The task is to find a crystal with a volume per atom of 13.7 Å³, within 0.4 Å³, among 13 crystals that contain oxygen. Calculations run one by one with WC in SIESTA.

The table lists the mean atomic mass of all candidates, known beforehand.

```
candidate      structure  mean atomic mass (u)
Ba2NbSnO6           I4/m                    58
Zr2TiGeO8            I-4                    36
HfTiO4             I-4m2                    48
AuO2               Fd-3m                    76
NaReO4            I4_1/a                    46
LaTaO4             I-4m2                    64
SnPb2O6             C2/m                    70
Ba4ZrHf2TiO12     P4/mmm                    62
CaTiO3              Pnma                    27
BaSrTi2O6         P4/mmm                    42
RbO             P6_3/mmc                    51
Ta2O5             I4/mmm                    63
La3VO6             P-62m                    56
```

For crystals that contain oxygen, earlier results link mean atomic mass and volume per atom. A higher mean atomic mass mostly means a larger volume per atom. The next candidate is chosen on that basis.

Starting candidate: Ta2O5, with 18.8 Å³.

The value is too high, so the search moves to a lower mean atomic mass. BaSrTi2O6 has 42 u, and its result is 12.2 Å³.

The value is too low, so the search moves to a higher mean atomic mass. NaReO4 has 46 u, and its result is 13.7 Å³.

This is the crystal that was looked for. The search ends here.